Goal: find the strain along [1-100] under uniaxial stress at which the volume per atom of GaInSb2 (P3m1) reaches 33.34 Å³, within 0.05 Å³. Calculations with PBE in CP2K 2026.2 answer this. Runs are possible only at -3, -1.5, 0 and +3 %.

At 0 % the result is 33.63 Å³.

Next run: -1.5 %, chosen because the value is too high and stretching a crystal usually gives it more volume. It gives 33.37 Å³. Close enough to 33.34 Å³, and the search stops here.